**Selecting from crystals that contain tellurium by target formation energy**

Among 10 crystals that contain tellurium, the task is to find a crystal whose formation energy is -0.5985 eV/atom to within 0.0300 eV/atom. The formation energy is calculated with LDA, in CP2K 2026.2, candidate by candidate. Listed below is the mean atomic mass of each candidate, known beforehand.

| candidate | mean atomic mass (u) |
|---|---|
| Zn5Te2Se2S (Imm2) | 77.21 |
| BiSbTeSeS (P2/m) | 113.87 |
| Sc4Sb3AsTe4Se8 (R3m) | 88.11 |
| ScGeBiTe4 (R3m) | 119.57 |
| Mg6Te2SeS3 (Pmm2) | 48.02 |
| FeTe2 (P6_3/mmc) | 103.68 |
| Mn3TlTe3 (P6_3/m) | 107.43 |
| Sb2As2Te5Se (Cm) | 111.03 |
| Zn6Te2SeS3 (Pmm2) | 68.55 |
| Ga4TeSeS2 (Pm) | 68.70 |

Among crystals that contain tellurium, a higher mean atomic mass has mostly gone with a higher formation energy in earlier results. The choice follows this.

Candidate one is Sb2As2Te5Se: -0.0297 eV/atom. The last result is too high, so a crystal with a lower mean atomic mass comes next: Zn5Te2Se2S, at 77.21 u. It gives -0.5959 eV/atom. The search ends with this crystal, which meets the target after two runs.